### Finding the pressure that gives ZrZn2 (cubic Laves) a target lattice parameter a

This search looks for the pressure at which ZrZn2 (cubic Laves) reaches a lattice parameter a of 7.10 Å, within 0.01 Å. I ran the calculations with LDA in Quantum ESPRESSO. Calculations can be carried out at 0, 2.5, 5 and 7.5 GPa and at no other setting.

The first run, at 0 GPa, gave 7.19 Å. The last value was too high. Because pressure usually shortens the lattice parameters, I chose 2.5 GPa for the next run, and it gave 7.14 Å.

From a straight line through the last two runs I expected the target near 4.5 GPa. The run at 5 GPa, the nearest setting, gave 7.10 Å. The result lies within the tolerance of the target, so no further runs are needed.